The task was to find the thickness of a film with (100) faces that brought the work function of TiSi (Cmmm) to 3.95 eV, within 0.01 eV. Calculations were done with PBE in CP2K 2026.2. The structures had been relaxed beforehand with PBEsol. Only the settings 5.4, 9.1, 12.7 and 16.3 Å were accessible to the calculations.

A first run at 16.3 Å gave 3.85 eV. Because the first run, at an extreme setting, already gave a value that was too low, the search could only move in one direction. 9.1 Å came next and gave 3.92 eV.

The last step went the right way but not far enough, so the next run was at 5.4 Å. It gave 3.96 eV. That result lay close enough to the target of 3.95 eV, so no further runs were made.